Search for a target surface energy among films with (11-20) faces

To identify which of 12 films with (11-20) faces has a surface energy of 1.3 J/m² within 0.1 J/m², we compute the surface energy of individual candidates sequentially with PBEsol in VASP. The mean nearest-neighbour distance of each candidate, known from earlier calculations, is listed below.

| candidate | crystal structure | film | mean nearest-neighbour distance (Å) |
|---|---|---|---|
| Al3GaO6(11-20) | R-3 | 4.8 Å | 1.76 |
| MgCd3Te2S2(11-20) | R3m | 6.5 Å | 2.56 |
| Cd5Te2SeS2(11-20) | R3m | 4.3 Å | 2.54 |
| AlNiCu2(11-20) | R-3m | 6.5 Å | 2.43 |
| Al2GaN3(11-20) | P3m1 | 4.7 Å | 1.83 |
| PbSbAsO6(11-20) | P312 | 5.1 Å | 1.87 |
| VN(11-20) | WC type | 9.5 Å | 1.99 |
| ZnGeN2(11-20) | R3m | 6.4 Å | 1.84 |
| Ba2TlPCl2(11-20) | P-6m2 | 8.9 Å | 2.99 |
| Mg3ZnSe4(11-20) | R-3m | 5.7 Å | 2.60 |
| Al3AsPN(11-20) | P3m1 | 3.7 Å | 2.09 |
| Al2SbP(11-20) | P3m1 | 6.1 Å | 2.42 |

Earlier results for films with (11-20) faces show that those with a larger mean nearest-neighbour distance mostly have a lower surface energy. This tendency guides the choice of candidates.

The first candidate is PbSbAsO6(11-20), with a calculated surface energy of 0.7 J/m². This result is too low, so a crystal with a smaller mean nearest-neighbour distance is chosen next: Al3GaO6(11-20), with a mean nearest-neighbour distance of 1.76 Å. It gives 1.4 J/m². Accordingly, this is the crystal in question, and the search ends here.